### Candidates from crystals of space group R3 with a required energy of the first bright exciton

Among 8 crystals of space group R3, one with an energy of the first bright exciton of 3.62 eV (tolerance 0.03 eV) is sought. Candidates are calculated one after the other with HSE06+BSE in VASP 6.6.1. Structural relaxation had been done separately, with HSE06, prior to the calculations reported here.

The table below gives the refractive index at 589 nm with excitons of the candidates, as obtained in earlier calculations.

| candidate | refractive index at 589 nm, with excitons |
|---|---|
| Mg2HfTiO6 | 2.12 |
| LiTaNbAgO6 | 2.36 |
| LiTa2AgO6 | 2.30 |
| TiZn2GeO6 | 2.23 |
| LiNb2AgO6 | 2.36 |
| HfTiZn2O6 | 2.22 |
| ZrTiZn2O6 | 2.25 |
| TiZn2SnO6 | 2.22 |

Earlier results for crystals of space group R3 show that those with a higher refractive index at 589 nm with excitons mostly have a lower energy of the first bright exciton. This guides the choice of the next candidate.

Starting with ZrTiZn2O6, we obtain an energy of the first bright exciton of 4.29 eV. The result lies above the target. We therefore move to a higher refractive index at 589 nm with excitons and calculate LiTaNbAgO6 (2.36), which yields 3.43 eV. That is below the target, so we choose LiTa2AgO6, whose refractive index at 589 nm with excitons of 2.30 is lower. It gives 3.62 eV. It matches the target of 3.62 eV within the tolerance, and the search stops after three runs.